Which share of Zr replaced by Nb gives ZrB2 (P6/mmm) a volume per atom of 9.255 Å³ within 0.050 Å³? Calculations with PBE in the unnamed plane-wave code answer this. The accessible settings are limited to 0, 25, 50, 75 and 100 %.

A first calculation at 0 % returns 10.282 Å³. Too high a value from the first run, made at the outermost setting, leaves one side to search. Running 25 % next yields 10.008 Å³.

A linear estimate from the last two points gives about 94 %. The closest setting available, 100 %, gives 9.284 Å³. With the result this close to 9.255 Å³, within the tolerance, no further runs are needed. The search took three runs.